Which of the 14 sheets that contain molybdenum reaches an ionisation energy of 6.09 eV, within 0.05 eV? The candidates are calculated in turn with PBEsol, using VASP.

Values of the mean nearest-neighbour distance from earlier calculations are available for all candidates and are listed below.

\begin{tabular}{lr}
\hline
candidate & mean nearest-neighbour distance (Å) \\
\hline
V2MoSiO10 & 1.6673 \\
WMo2S6 & 2.3935 \\
WMo2Se6 & 2.5185 \\
Mo2TeS3 & 2.4411 \\
WMo3S8 & 2.3917 \\
W2MoTe4Se2 & 2.6250 \\
Mo2SeS3 & 2.4091 \\
Nb2MoSe3S3 & 2.4691 \\
WMo2Te6 & 2.7069 \\
MoTeSe & 2.5862 \\
W2MoSe6 & 2.5214 \\
WMoTe2Se2 & 2.5823 \\
MoGeTe3 & 2.6030 \\
Mo3Te2Se4 & 2.5602 \\
\hline
\end{tabular}

Earlier results for sheets that contain molybdenum show that those with a larger mean nearest-neighbour distance mostly have a lower ionisation energy. This guides the choice of the next candidate. Starting with Nb2MoSe3S3, the ionisation energy is found to be 5.73 eV. Too low. We move to a smaller mean nearest-neighbour distance and take WMo3S8, whose mean nearest-neighbour distance is 2.3917 Å. The result is 5.88 eV. The result falls short of the target. The next candidate therefore has a smaller mean nearest-neighbour distance: V2MoSiO10 (1.6673 Å), which gives 8.32 eV. The rule guiding the search and the values computed so far both point to a mean nearest-neighbour distance from 1.6673 Å to 2.3917 Å. Every candidate not yet tried lies outside this interval. The search therefore ends after three runs, with WMo3S8 closest at 5.88 eV.